# Finding a wanted formation energy among crystals that contain strontium

Among 13 crystals that contain strontium, you look for a formation energy of -1.89 eV/atom, with a tolerance of 0.08 eV/atom. The calculations run one by one in GPAW 26.7.0 with PBEsol.

We start from known values. The next table gives the mean nearest-neighbour distance of each candidate from earlier work.

```
candidate,mean nearest-neighbour distance (Å)
Sr5AlHg4 (P4/mmm),3.3932
SrNbCrPbO6 (F-43m),2.1225
Sr2CuTeO6 (I4/m),2.0710
SrH2 (Pnma),2.4456
SrHfFe2O6 (R32),1.9908
SrHgCl3 (R3c),2.8693
SrMgSe2 (P4/mmm),2.9524
Sr4SeS3 (Pm-3m),3.0194
Sr2SiGeO6 (P4/mmm),1.9969
Sr2ZrHfN4 (C2/m),2.3395
Sr2TaAlO6 (P4/mmm),2.0825
BaSr2CdSiGe4 (Cm),2.7812
Sr2RuSnO6 (P4/mmm),2.1395
```

We pick candidates with a simple rule that holds for crystals that contain strontium: a larger mean nearest-neighbour distance usually comes with a higher formation energy.

1. You start with SrHgCl3, which gives -1.57 eV/atom.
2. To bring the value down, you take SrH2, with a smaller mean nearest-neighbour distance (2.4456 Å), and obtain -0.59 eV/atom.
3. The rule of thumb fails for SrH2, whose result lies further from the target. Other factors besides the mean nearest-neighbour distance matter, and the search continues. Since the value exceeds the target, SrHfFe2O6 comes next, with a smaller mean nearest-neighbour distance of 1.9908 Å. It gives -2.13 eV/atom.
4. From a linear estimate, the target sits at a mean nearest-neighbour distance of about 2.0617 Å. Sr2CuTeO6, with 2.0710 Å, is the nearest candidate left and gives -1.89 eV/atom.

With -1.89 eV/atom, Sr2CuTeO6 is close enough to -1.89 eV/atom, and you stop after four runs.